Using PBE in VASP, we search for the biaxial strain in the (001) plane at which the band gap of Zr2SiSnO8 (I-4m2) equals 3.333 eV within 0.009 eV. Only the settings -1, 0, +1 and +2 % are available for runs.

The first result, at 0 %, is 3.402 eV. The value is too high, but a single run cannot tell which way to move. At +2 % we get 3.315 eV.

Since the target falls between 0 % and +2 %, we try +1 % and get 3.360 eV. Outcome: no suitable setting. The results for the neighbours +1 % and +2 % enclose 3.333 eV, both outside the tolerance. +2 % is closest, giving 3.315 eV. The line through both results meets the target at roughly +1.6 %.